Out of 15 crystals of three elements, we wanted the one whose maximum atomic spin moment is 1.593 μB, give or take 0.200 μB. Each candidate was calculated in turn with r2SCAN, using the unnamed plane-wave code.

Earlier calculations give the mean nearest-neighbour distance for every candidate, listed here:

| candidate | structure | mean nearest-neighbour distance (Å) |
|---|---|---|
| VSi3C4 | P3m1 | 1.8928 |
| K3MoCl6 | Fm-3m | 2.7577 |
| CrAgS2 | R3m | 2.4099 |
| VSnO2 | R-3m | 2.1064 |
| VSnO4 | Pmn2_1 | 1.9256 |
| GdLuIn2 | Heusler | 3.2298 |
| Hf3VN4 | Pmmm | 2.2216 |
| Fe2NiPt5 | I4/mmm | 2.7058 |
| ZrCrN2 | P-3m1 | 2.1762 |
| FeCo2Si | Heusler | 2.4249 |
| ErVC2 | R-3m | 2.2040 |
| NiWO4 | P2/c | 1.8742 |
| CrCo2Si | Heusler | 2.4203 |
| Fe4Co3Rh | P4/mmm | 2.4841 |
| GdGaO3 | C2/m | 2.0234 |

For crystals of three elements, earlier results suggest a trend: the mean nearest-neighbour distance and the maximum atomic spin moment tend to rise together, so those with a larger mean nearest-neighbour distance mostly have a larger maximum atomic spin moment. This guides which one to pick. Starting with Fe2NiPt5, the calculated maximum atomic spin moment is 3.537 μB. The value is too high. Going to a smaller mean nearest-neighbour distance leads to CrCo2Si at 2.4203 Å, which gives 2.046 μB. From a linear estimate based on the last two results, a mean nearest-neighbour distance of about 2.3336 Å is needed. Among the remaining crystals CrAgS2, at 2.4099 Å, is nearest to that. It gives 2.763 μB. This time the rule of thumb failed: CrAgS2 ended up further from the target. Clearly there is more to it than the mean nearest-neighbour distance, but the search continues. Since the result is too high, we go to a smaller mean nearest-neighbour distance: ZrCrN2, at 2.1762 Å, gives 2.288 μB. Too high, so the next choice is a crystal whose mean nearest-neighbour distance is smaller. That is VSnO2, at 2.1064 Å, and it comes out at 1.647 μB. That is close enough to 1.593 μB, so the search stops with this crystal.